We want the biaxial strain in the (001) plane at which the mean nearest-neighbour distance of GaInAs2 (P-4m2) comes to 2.5084 Å, give or take 0.0010 Å. Calculations with r2SCAN in VASP should tell us. Keep in mind that the calculations can only be done at -1.5, -0.75, 0, +0.75 and +1.5 %.

At -1.5 %, the first result is 2.5039 Å. So far the result is too low. We know that stretching a crystal usually moves its atoms apart, so that points to 0 % as the next setting. It gives 2.5182 Å. A straight line through the last two runs reaches the target at about -1.03 %. The nearest available setting is -0.75 %, which gives 2.5110 Å. This one does not converge on a setting. The target, 2.5084 Å, lies between what -1.5 % and -0.75 % give, and both are outside the tolerance. -0.75 % comes closest with 2.5110 Å. Linear interpolation suggests about -1.02 % would hit it.